For Mg3SbP (P3m1), the goal is a minimum direct gap of 0.866 eV within 0.008 eV, and the pressure that gives it is sought through RPBE calculations in Quantum ESPRESSO. Structures used here come from an earlier relaxation with PBEsol. Runs are possible at 0, 2, 4 and 6 GPa only, so the answer has to be one of these settings.

The first run, at 6 GPa, gives 1.018 eV. With the first setting already at the limit of the range and its result too high, every remaining candidate lies on one side. Next in line is 2 GPa, with a result of 0.923 eV.

The last two runs, joined by a straight line, point to about -0.4 GPa. The run is made at 0 GPa, the nearest available setting, with a result of 0.861 eV. This is within the tolerance, and the search ends after three runs.